## Finding the biaxial strain in the (0001) plane that gives Mo4Te2Se5S (P3m1) a chosen minimum direct gap

For Mo4Te2Se5S (P3m1), we look for the biaxial strain in the (0001) plane at which the minimum direct gap equals 1.07 eV within 0.02 eV. Each run uses GLLB-SC in GPAW. A relaxation with PBE+D3(BJ) precedes these calculations and fixes the crystal structures. The setting must come from the list -0.8, 0, +0.8 and +1.6 %, as these are the only values at which a run is possible.

The search opens with a run at 0 %. It yields 1.17 eV. This value is too high, and one run does not tell us which way to go, so we add a second run at +1.6 %. It gives 0.94 eV. Drawing a straight line through the last two results, we expect the target at about +0.70 %. The nearest setting we can use is +0.8 %, which yields 1.07 eV. The result is close enough to the target of 1.07 eV, so no further run is needed.

The table below collects the runs just described and keeps the order in which they were carried out.

```
strain (%)  minimum direct gap (eV)
0                              1.17
1.6                            0.94
0.8                            1.07
```